### Search for a target maximum zone-centre phonon frequency without LO shift among crystals that contain tin

This section identifies which of 13 crystals that contain tin has a maximum zone-centre phonon frequency without LO shift of 261.7 cm⁻¹, within 20.0 cm⁻¹. The maximum zone-centre phonon frequency without LO shift is calculated for one candidate at a time with r2SCAN in VASP.

Each candidate's mean nearest-neighbour distance has been determined in earlier calculations. The values are as follows.

| candidate | structure | mean nearest-neighbour distance (Å) |
|---|---|---|
| Sn2C | antifluorite | 2.7344 |
| NiPt2Sn | P4/mmm | 2.7759 |
| AgSn | NiAs type | 2.8375 |
| AgSn | CsCl type | 3.0614 |
| V2Sn | I4/mmm | 2.6441 |
| SnPbSe2 | Pmm2 | 2.9299 |
| SnPbSe2 | R-3m | 3.0348 |
| Cs2SnI6 | Fm-3m | 3.1747 |
| InNiSn | I4/mmm | 2.7018 |
| BaAlSn | P-6m2 | 3.0343 |
| MnPtSn | half-Heusler | 2.6885 |
| SiSnP2 | P3m1 | 2.3367 |
| GaSnPbH | P3m1 | 2.1606 |

Earlier results for crystals that contain tin show that those with a larger mean nearest-neighbour distance mostly have a lower maximum zone-centre phonon frequency without LO shift. This trend guides the choice of candidates.

The search begins with NiPt2Sn, whose maximum zone-centre phonon frequency without LO shift comes out as 194.6 cm⁻¹. This is too low, so a crystal with a smaller mean nearest-neighbour distance is taken next: Sn2C, whose mean nearest-neighbour distance is 2.7344 Å. It gives 110.2 cm⁻¹. For Sn2C, the value departs from the target rather than approaching it. The mean nearest-neighbour distance thus accounts for only part of the variation, and further candidates are needed. As the result falls short of the target, the next candidate has a smaller mean nearest-neighbour distance. This is V2Sn, at 2.6441 Å, which gives 264.9 cm⁻¹. This crystal is therefore the one sought, and the search ends.